To find the pressure at which the lattice parameter b of Ta3NbO10 (Pm) comes to 3.751 Å (within 0.005 Å), I ran PBEsol calculations in the unnamed code. Settings other than 0, 5, 10, 15 and 20 GPa could not be run, so only those values are covered.

I began at 5 GPa and got 3.805 Å. Given that pressure usually shortens the lattice parameters and that the result is too high, 10 GPa is next. That run returned 3.778 Å. The last two results, joined by a straight line, hit the target at roughly 15.0 GPa. So next is 15 GPa, giving 3.754 Å. With that, the target is met within tolerance and no further runs are needed.

Below is each run mentioned above, listed in the order it was made.

| pressure (GPa) | b (Å) |
|---|---|
| 5 | 3.805 |
| 10 | 3.778 |
| 15 | 3.754 |